For InP (zinc blende), the thickness of a film with (110) faces was sought at which the band gap equalled 1.77 eV to within 0.03 eV. The runs used HSE06@PBE in GPAW. All structures used here had been relaxed beforehand with PBEsol. The workflow allowed runs at 4.2, 8.3, 12.5 and 16.6 Å and at no other settings.

Starting at 4.2 Å, the calculated value was 2.37 eV.

A value that was too high came from the first run, which had used the setting at the end of the range. The search therefore continued with 8.3 Å on the only side left, and this run gave 1.97 eV.

The previous step moved in the right direction without reaching the target, so the search continued at 16.6 Å, which gave 1.68 eV.

Because the target lay between the results for 8.3 Å and 16.6 Å, the search continued at 12.5 Å. This gave 1.78 eV.

This value was accepted as within the tolerance, which ended the search.